Which of 14 crystals that contain phosphorus has an effective electron mass of 0.75 mₑ, within 0.03 mₑ? We calculate the effective electron mass with r2SCAN in VASP, one candidate at a time. First, the minimum direct gap of every candidate. Earlier calculations give these values:

```
candidate,structure,minimum direct gap (eV)
AlPO4,I-4,6.488
Zn2Sn2As3P,C2,0.532
Nb2SbPO10,Pm,1.951
In4SbP3,P-43m,0.338
K4ZnP2,C222_1,1.595
In3As2P,Pmm2,0.350
MgSnSbP,I2_12_12_1,0.805
Al8In2Sb5P5,Cm,0.747
KInP2S7,C2,2.538
CsP2H5O8,P-1,6.394
Al5GaP6,P3m1,2.624
ZnSiP2,I-42d,1.566
AlGaIn4P6,Cm,1.433
MgPbP2,I-42d,0.751
```

Among crystals that contain phosphorus, a larger minimum direct gap mostly goes with a larger effective electron mass, according to earlier results. That helps us pick the next candidate.

We start with Zn2Sn2As3P. The result is 0.04 mₑ. Too low. The next candidate should have a larger minimum direct gap. We choose KInP2S7, whose minimum direct gap is 2.538 eV, and get 1.56 mₑ. The linear estimate from the last two results is a minimum direct gap of about 1.469 eV. AlGaIn4P6, at 1.433 eV, is the nearest one left. Its result is 0.12 mₑ. A straight line through the last two results puts the target at a minimum direct gap of about 1.916 eV. Of the crystals left, Nb2SbPO10 comes nearest, at 1.951 eV. It gives 0.75 mₑ. So the search ends here, after four runs. This is the crystal we wanted.